### Searching crystals of space group Imm2 for a target minimum direct gap

Using r2SCAN in VASP 6.6.1, we calculate the minimum direct gap of 14 crystals of space group Imm2 one after another until one reaches 0.5 eV within 0.1 eV.

For each candidate, the volume per atom is known from earlier calculations and appears in the table below.

<table>
<tr><th>candidate</th><th>volume per atom (Å³)</th></tr>
<tr><td>Al2Ga3Sb4As</td><td>27.8</td></tr>
<tr><td>Cd5Te4Se</td><td>33.9</td></tr>
<tr><td>SrCaTi2O6</td><td>11.6</td></tr>
<tr><td>BaSrTi2O6</td><td>12.5</td></tr>
<tr><td>HfSiO4</td><td>23.4</td></tr>
<tr><td>CsRbPdIBr5</td><td>34.8</td></tr>
<tr><td>Zn2CdS3</td><td>21.3</td></tr>
<tr><td>MgSc2PbO6</td><td>12.3</td></tr>
<tr><td>ZrHfSi2O8</td><td>10.2</td></tr>
<tr><td>SrSi6N8</td><td>11.7</td></tr>
<tr><td>BeCd2SeS2</td><td>22.3</td></tr>
<tr><td>Al3SbAs2</td><td>24.9</td></tr>
<tr><td>Hg3Pb2Te4Se</td><td>36.9</td></tr>
<tr><td>Ga3P2N</td><td>16.9</td></tr>
</table>

The choice follows a trend from earlier results for crystals of space group Imm2: those with a larger volume per atom mostly show a smaller minimum direct gap.

The first candidate, BeCd2SeS2, gives 2.1 eV.

To bring the value down, we select CsRbPdIBr5, whose volume per atom of 34.8 Å³ is larger, and obtain 0.5 eV.

With this result, the search finds the crystal that matches the target of 0.5 eV.